Among 16 crystals of space group Amm2, we look for an effective hole mass of 0.270 mₑ with a tolerance of 0.060 mₑ. The effective hole mass of each candidate is calculated with PBE in Quantum ESPRESSO, one at a time. Earlier calculations give the band gap of each candidate, as listed below.

| candidate | band gap (eV) |
|---|---|
| Ba2ScNbO6 | 1.716 |
| Al4Sb3As | 0.443 |
| Al4SbP3 | 0.466 |
| Li2TaNbO6 | 3.402 |
| ScNbSn2O6 | 2.382 |
| K4Ag2AsP | 1.188 |
| Si3SnC4 | 0.878 |
| ScNbGe2O6 | 2.963 |
| ScNbPb2O6 | 2.871 |
| La4Se3S2O2 | 0.965 |
| Sr2TiSnO6 | 2.405 |
| Ba2CaTi3O9 | 2.304 |
| Sc2Al2GaInN6 | 0.780 |
| RbLiTa2O6 | 2.562 |
| KScTi2O6 | 2.553 |
| Al4AsP3 | 1.349 |

To decide which candidate to try, we use what is known about crystals of space group Amm2. Earlier results show that those with a larger band gap mostly have a larger effective hole mass.

The first calculation is for K4Ag2AsP and gives 1.715 mₑ. Too high. Following the rule of thumb, we pick Al4Sb3As, with a smaller band gap of 0.443 eV. The result is 0.162 mₑ. Linear estimate: a band gap of about 0.495 eV. Nearest candidate left: Al4SbP3, with 0.466 eV. Result: 0.265 mₑ. The result lies within the tolerance around the target, which makes this crystal the answer to the search.